At which biaxial strain in the (0001) plane does MgGaInO4 (R3m) attain a band gap of 2.190 eV, within a tolerance of 0.010 eV? Calculations with LDA in VASP 6.6.1 are used to answer this. The set of admissible settings is restricted to -1.6, -0.8, 0, +0.8 and +1.6 %.

An initial calculation at 0 % yields 2.246 eV. Being above the target, this result calls for a second run to show the direction of change. At −0.8 %, the value is 2.296 eV. The straight line through the two latest results crosses the target at about +0.90 %. Accordingly, the next run is made at +0.8 %, the closest available setting. It gives 2.185 eV. The deviation from 2.190 eV is within the tolerance. The search is therefore complete after three runs.